# Search over biaxial strain in the (001) plane for a target density of Ga2AsP (P-4m2)

To find out which biaxial strain in the (001) plane brought the density of Ga2AsP (P-4m2) to 4.621 g/cm³ (within 0.006 g/cm³), I did a series of calculations in GPAW with r2SCAN. Runs were possible at 0, +0.75, +1.5 and +2.25 % and at no other settings.

I started at 0 %, which gave 4.696 g/cm³. The result so far was too high, and stretching a crystal usually lowers its density. That pointed to +1.5 % as the next setting, which gave 4.620 g/cm³. The result was within the tolerance, which ended the search after two runs. Between the runs, an interpolation put the exact value of 4.621 g/cm³ at around +1.480 %.